# Screening crystals that contain platinum for a target maximum atomic spin moment

Which of these 8 crystals that contain platinum has a maximum atomic spin moment of 3.7 μB, within 0.1 μB? The maximum atomic spin moment is calculated with revTPSS in VASP, one candidate at a time. The volume per atom of every candidate is already known from earlier calculations:

| candidate | volume per atom (Å³) |
|---|---|
| Fe3Co2Pt (P4/mmm) | 11.89 |
| Ni3Pt (Cu3Au type) | 11.66 |
| MnPt3 (Cu3Au type) | 14.57 |
| CoPt (CsCl type) | 13.20 |
| FePt (CsCl type) | 13.75 |
| Co2NiCu4Pt (P4mm) | 11.52 |
| MnFeNiPt (P4mm) | 12.62 |
| MnPt (CsCl type) | 14.68 |

Among crystals that contain platinum, a larger volume per atom has mostly gone with a larger maximum atomic spin moment in earlier results, and the search uses that as a guide.

The first candidate is FePt, with a maximum atomic spin moment of 3.0 μB. That is too low, so next comes a crystal with a larger volume per atom: MnPt3, at 14.57 Å³. It gives 3.7 μB. That matches the target of 3.7 μB, so the search ends here.